The aim is to find the shear strain between [001] and [110] that brings the minimum direct gap of CdTe (zinc blende) to 0.878 eV within 0.006 eV, using MS0 calculations performed in VASP. The available runs are restricted to the settings 0, +1.5, +3 and +4.5 %.

The search starts at 0 %, where the result is 0.952 eV. Because the initial run was made at the extreme setting and its value was too high, the search could continue in one direction only. At +3 % the value is 0.875 eV. The result agrees with the target of 0.878 eV within the tolerance, so no further run is needed.